**Finding the pressure that gives BP (wurtzite) a chosen bulk modulus**

We want the bulk modulus of BP (wurtzite) to come to 228 GPa, give or take 3 GPa, by changing the pressure. Each run is a calculation with PBEsol in VASP. Only the following settings are available for runs: 0, 4, 8 and 16 GPa.

The run at 0 GPa comes first and gives 170 GPa. An initial calculation at the limit of the range gave a value below the target. Only settings in one direction are therefore left, and 8 GPa follows with 199 GPa.

From a straight line through the last two points we estimate 16.0 GPa. The closest setting available is 16 GPa, giving 228 GPa. Since this is within the tolerance, the search is finished after three runs.